Calculations with PBEsol in SIESTA 5.4.2 were used to find, among 11 crystals of space group R-3m, one whose maximum zone-centre phonon frequency without LO shift is 203.13 cm⁻¹, within 20.00 cm⁻¹. One candidate was calculated at a time. From earlier calculations, the following values of mean nearest-neighbour distance are available for the candidates:

```
candidate,mean nearest-neighbour distance (Å)
AlGaAu2O4,1.9988
Pb2SeS,3.0005
GaCuS2,2.2162
Ca2PCl,2.8530
NiCu4,2.4846
TlBiS2,2.9182
In6Se,2.6958
CdGeN2,1.8838
Li4BrN,2.1199
MgZnSe2,2.6813
AgBiSe2,2.8452
```

Earlier results for crystals of space group R-3m show that those with a larger mean nearest-neighbour distance mostly have a lower maximum zone-centre phonon frequency without LO shift, and this was used to guide the choice of candidates.

The first calculation was done for AlGaAu2O4 and gave a maximum zone-centre phonon frequency without LO shift of 721.85 cm⁻¹. The result exceeded the target, and Ca2PCl, whose mean nearest-neighbour distance was 2.8530 Å, was chosen for its larger mean nearest-neighbour distance. It gave 273.42 cm⁻¹. A straight line through the last two results puts the target at a mean nearest-neighbour distance of about 2.9869 Å. Of the candidates left, Pb2SeS comes nearest (3.0005 Å), and it gave 190.83 cm⁻¹. With this value the target of 203.13 cm⁻¹ is reached within the tolerance, and this crystal was taken as the answer after three runs.